We set out to find which of 13 films that contain silicon has an ionisation energy of 5.199 eV, within 0.090 eV, calculating the ionisation energy with LDA in VASP 6.6.1 for one candidate at a time.

As a starting point, the band gap of each candidate, obtained in earlier calculations, is given in the table below.

\begin{tabular}{lrrr}
\hline
candidate & crystal structure & film & band gap (eV) \\
\hline
Si3N4(0001) & P6\_3/m & 7.2 Å & 1.819 \\
Ge2SiN4(010) & P2\_1/m & 6.0 Å & 1.387 \\
Si15Sb2N18(0001) & – & 7 Å, Sb at the surface & 1.486 \\
SiGe(100) & Pmma & 9.9 Å, H-capped & 0.948 \\
ZnSiN2(11-20) & R3m & 9.1 Å & 1.214 \\
SiPbC2(11-20) & P3m1 & 5.1 Å & 0.304 \\
Si15P2N18(0001) & – & 7 Å, P at the surface & 1.401 \\
SiC(110) & zinc blende & 9.2 Å, H-capped & 1.940 \\
HfSiC2(11-20) & P3m1 & 8.3 Å & 1.221 \\
Ag2HgSiTe4(100) & I-42m & 9.3 Å & 0.385 \\
Sc2Si2O7(110) & C2/m & 10.1 Å & 4.255 \\
Si2GeC(100) & Pmn2\_1 & 10.1 Å & 0.281 \\
Mg4SiGe(101) & P4/mmm & 7.2 Å & 0.595 \\
\hline
\end{tabular}

Since earlier work on films that contain silicon found that a larger band gap usually accompanies a higher ionisation energy, the candidates were chosen with this in mind.

Our starting point was SiPbC2(11-20), for which the calculation gave 4.889 eV. That was lower than wanted, so the search continued with Mg4SiGe(101), which has a larger band gap at 0.595 eV. Its result was 3.549 eV. Against our expectation, Mg4SiGe(101) took us further from the target, which shows that the band gap is not the only factor involved. The search went on nonetheless. As that fell short of the target, SiC(110) followed, a crystal with a larger band gap (1.940 eV), and it gave 5.248 eV. With this result the sought crystal had been found, and no further candidates were examined.